This section determines the biaxial strain in the (001) plane that brings the minimum direct gap of Na2WO4 (spinel) to 6.34 eV, to within 0.01 eV, using HSE06@PBE as implemented in GPAW 26.7.0. The atomic positions and cell shapes were optimized in advance with another method, PBE. Calculations are available only at the settings 0, +0.8, +1.6 and +2.4 %.

At 0 %, the first calculation yields 6.49 eV. First run: extreme setting, value too high. Only the settings on one side remain, so +1.6 % comes next. Result: 6.39 eV.

A straight line fitted to the previous two runs crosses the target at about +2.40 %. The next calculation uses the closest available setting, +2.4 %, and yields 6.34 eV. That result is within the tolerance, and the search is complete after three runs.